Calculations with PBE+D3(BJ) in VASP determine the biaxial strain in the (0001) plane at which the mean nearest-neighbour distance of Re2Sn2SeS7 (P3m1) comes to 2.496 Å, within 0.002 Å. Settings other than -1, 0, +1 and +2 % are not available.

A first run at 0 % yields 2.505 Å.
With the value too high and given that stretching a crystal usually moves its atoms apart, the next run uses -1 %. It gives 2.495 Å.
This meets the target within the tolerance, and no further runs are needed.
Interpolation between the runs puts exactly 2.496 Å at about -0.90 %.